# Search over share of Si replaced by Sn for a prescribed effective electron mass of Si2GeN4 (Pm)

At which share of Si replaced by Sn does the effective electron mass of Si2GeN4 (Pm) come to 0.228 mₑ within 0.010 mₑ? This was determined from a series of GLLB-SC calculations performed with GPAW. The atomic positions and cell parameters used were those obtained from a previous PBEsol relaxation. Runs are available at 25, 50, 75 and 100 % and at no other settings.

We began at 100 %, which yields 0.173 mₑ.

Since the first run was made at an extreme setting and the value obtained was too low, the remaining settings all lie on one side. Of these, 50 % is the next, and it gives 0.294 mₑ.

The last two values, joined by a straight line, point to about 77 %. Since 75 % is the closest available setting, it was used next and gives 0.234 mₑ.

With the target of 0.228 mₑ now matched within the tolerance, the search ends after three runs.